### Selection of rhodium-doped crystals by change in volume per atom

This memo describes a search among 11 rhodium-doped crystals for one with a change in volume per atom of -2.144 %, within 0.100 %. Candidates are calculated one by one with r2SCAN in the unnamed code.

The table below lists the distance to the site's neighbours of each candidate, as known from earlier calculations.

```
candidate   crystal structure                      defect  mean distance to neighbours (Å)
Ge                    diamond  Rh-doped, cell of 32 atoms                             2.38
HgTe              zinc blende  Rh-doped, cell of 32 atoms                             2.56
Ag                        fcc  Rh-doped, cell of 27 atoms                             2.87
TiCo                CsCl type  Rh-doped, cell of 32 atoms                             2.64
InN                  wurtzite  Rh-doped, cell of 36 atoms                             2.00
GaSb              zinc blende  Rh-doped, cell of 32 atoms                             2.56
GaFe2AgTe4              I-42m  Rh-doped, cell of 32 atoms                             2.62
RuSi                    P2_13  Rh-doped, cell of 32 atoms                             2.70
Au5Sn                     R32  Rh-doped, cell of 24 atoms                             2.89
SiC                    P6_3mc  Rh-doped, cell of 32 atoms                             2.00
SiN2                     Pa-3  Rh-doped, cell of 48 atoms                             2.00
```

Among rhodium-doped crystals, a larger distance to the site's neighbours has in earlier results mostly gone with a smaller change in volume per atom. The choice of candidates is guided accordingly. For Rh-doped SiC, the first candidate, the calculated change in volume per atom is 1.603 %. To lower the result, the next crystal has a larger distance to the site's neighbours: Rh-doped Au5Sn, at 2.89 Å. Its calculation gives -2.124 %. This crystal matches the target of -2.144 % within the tolerance. The search ends after two runs.